**Screening crystals that contain hafnium for a target maximum zone-centre phonon frequency without LO shift**

The question addressed here is which of 11 crystals that contain hafnium has a maximum zone-centre phonon frequency without LO shift of 679 cm⁻¹, within 20 cm⁻¹. The maximum zone-centre phonon frequency without LO shift is calculated with PET-MAD-S 1.6 in UPET 0.3.1, one candidate at a time. For all candidates, the mean atomic mass is available beforehand. The values are as follows.

| candidate | structure | mean atomic mass (u) |
|---|---|---|
| Hf2TaC3 | I4/mmm | 96 |
| ZrHfTi2N4 | Pmm2 | 53 |
| ZrHf2NbN4 | P-6m2 | 75 |
| HfSi4Ge4C | R3m | 59 |
| Hf2Ag | I4/mmm | 155 |
| HfPtGe2 | Pmn2_1 | 130 |
| HfTi2NbN4 | P2/m | 53 |
| Hf3TaC4 | P4/mmm | 96 |
| HfNbMo2N4 | P2/m | 65 |
| HfPdSn | half-Heusler | 135 |
| Zr2HfCN2 | Immm | 67 |

The choice is guided by earlier results for crystals that contain hafnium, in which those with a higher mean atomic mass mostly have a lower maximum zone-centre phonon frequency without LO shift.

The first candidate is HfSi4Ge4C, whose maximum zone-centre phonon frequency without LO shift comes out as 756 cm⁻¹.

The result lies above the target. Moving to a higher mean atomic mass, the next candidate is ZrHf2NbN4, at 75 u, and it gives 660 cm⁻¹.

This crystal is therefore the one sought, and the search ends.